Finding the pressure that gives MoTe2 (P2_1/m) the wanted density

At which pressure does the density of MoTe2 (P2_1/m) come to 7.14 g/cm³, within 0.08 g/cm³? We answer this with r2SCAN+rVV10 calculations in the unnamed code. The settings we can compute are limited to -1, 0, 0.3, 0.7, 1.5, 3, 5 and 10 GPa.

We start at 5 GPa, which gives 8.28 g/cm³.
With the value too high at this point, the physics helps: pressure raises the density. Following that, the next setting is 0.3 GPa, which gave 7.53 g/cm³.
The linear estimate from the last two runs is about −2.14 GPa. The nearest setting we can use is −1 GPa, and it gives 7.11 g/cm³.
With that, the result is within the tolerance and the search is done.